### A screen of crystals that contain selenium by longitudinal speed of sound

To find a crystal with a longitudinal speed of sound of 3.77 km/s, within 0.09 km/s, candidates from a set of 14 crystals that contain selenium are calculated one by one. The calculations use PET-MAD-S 1.6 in UPET 0.3.1.

The table below lists the mean atomic mass of each candidate, which was known before the search began.

| candidate | structure | mean atomic mass (u) |
|---|---|---|
| HfSiSe | P4/nmm | 95.18 |
| Cd6Hg2Te6SeS | R3m | 122.02 |
| Sn2Pb4TeSe2S3 | Cm | 120.66 |
| MgHg2Te2Se | P3m1 | 126.61 |
| Mg5TeSe2S2 | I4mm | 47.12 |
| Zn5SeS4 | Imm2 | 53.41 |
| In4Se5S | P1 | 88.62 |
| Mg3CdTeSeS2 | Pmm2 | 57.00 |
| Ir3TeSe5 | Cm | 122.12 |
| Cd6Se5S | P3m1 | 91.78 |
| Cd2Hg3Te4Se | C2 | 141.60 |
| Cd8Te3Se3S2 | Pm | 98.94 |
| ScBSe3 | R-3c | 58.54 |
| ZnHg4Se5 | R3m | 126.26 |

Among crystals that contain selenium, earlier results suggest that the longitudinal speed of sound mostly falls as the mean atomic mass rises. The search uses this to choose the next candidate. The first candidate is ZnHg4Se5, and its longitudinal speed of sound comes out as 3.04 km/s. The last result is too low, so a crystal with a lower mean atomic mass is next: HfSiSe, whose mean atomic mass is 95.18 u. It gives 4.37 km/s. Drawing a straight line through the last two points gives a mean atomic mass of roughly 109.20 u for the target, and the nearest remaining candidate, Cd8Te3Se3S2 (98.94 u), yields 3.42 km/s. The search ends here without a match. Judging by the results so far and by the rule that guided the search, the wanted crystal should have a mean atomic mass between 95.18 u and 98.94 u, but none of the untried candidates lies in that range. The closest result was that of Cd8Te3Se3S2, at 3.42 km/s.